For GaCo (CsCl type), the aim is a strain normal to the plane of 1.16 %, within 0.10 %, and the biaxial strain in the (111) plane needed for it is sought through calculations with PBEsol in Quantum ESPRESSO 7.5. Runs could be performed at -1.5, -0.75, +0.75 and +1.5 % and at no other settings.

The search begins at −0.75 %, which gives 0.55 %. Here the value was too low, and a crystal that is stretched in a plane usually gets thinner across it. The next setting chosen on that basis was −1.5 %, giving 1.15 %. Since this is within the tolerance of the target value, the search was complete after two runs.